For Zr4TeO7 (Pmm2), I searched for the strain along [010] under uniaxial stress that sets its density to 6.017 g/cm³, within 0.007 g/cm³, using PET-OMAD-S in UPET. Only the following settings could be computed: -2.4, -1.2, 0, +1.2 and +2.4 %.

My first run, at 0 %, gives 5.947 g/cm³. So far the value was too low. It is well established that stretching a crystal usually lowers its density, so the next setting to try was -2.4 %, and it gave 6.013 g/cm³. That result lies within the tolerance, so two runs were all it took.